Which of 11 crystals of space group P-3m1 comes to a density of 4.43 g/cm³, within 0.20 g/cm³, was determined through successive SevenNet-0 calculations in SevenNet, one candidate per run.

Each candidate's mean atomic mass, which is known in advance, appears in the following table.

| candidate | mean atomic mass (u) |
|---|---|
| Ti4Ga2CN | 44.6 |
| NiPdSn2 | 100.6 |
| MgMn2F6 | 27.6 |
| Hf3CN2 | 95.9 |
| Ba3Nb2CdO9 | 56.9 |
| TiSiO4 | 23.3 |
| Mg4ZnCdO6 | 30.9 |
| Ni2PtSi6 | 53.4 |
| Nb4BCO2 | 53.3 |
| YbYAl2O6 | 41.2 |
| Hf2SeN2 | 92.8 |

For crystals of space group P-3m1, earlier calculations indicate that the density is mostly higher where the mean atomic mass is higher. The search made use of this.

For YbYAl2O6, the first crystal calculated, the density is 5.66 g/cm³.

This is too high, so a crystal with a lower mean atomic mass is taken next: Mg4ZnCdO6, with a mean atomic mass of 30.9 u. It gives 4.94 g/cm³.

The straight line connecting the two most recent results reaches the target at a mean atomic mass of about 23.6 u, so TiSiO4, with 23.3 u, is calculated next. It gives 1.88 g/cm³.

From the last two results, a linear estimate points to a mean atomic mass of about 29.6 u. Among the crystals not yet calculated, MgMn2F6 lies nearest, at 27.6 u, and gives 4.00 g/cm³.

The search ended without a match. Taken together, the results and the rule that guided the search place the sought crystal at a mean atomic mass between 27.6 u and 30.9 u, yet none of the remaining candidates falls within that interval. The closest value obtained was that of MgMn2F6, at 4.00 g/cm³.